At which pressure does the mean nearest-neighbour distance of BaZnF4 (R-3m) come to 2.14 Å, within 0.01 Å? This was determined from PBE+D3(BJ) calculations in VASP 6.6.1. It should be kept in mind that calculations are possible at 0, 5, 10 and 15 GPa and at no other settings.

A first calculation was made at 5 GPa, giving 2.21 Å.

The value so far is too high. Since pressure usually brings the atoms closer together, the next run uses 15 GPa, which gives 2.14 Å.

The result is close enough to the target of 2.14 Å, and two runs were needed in total.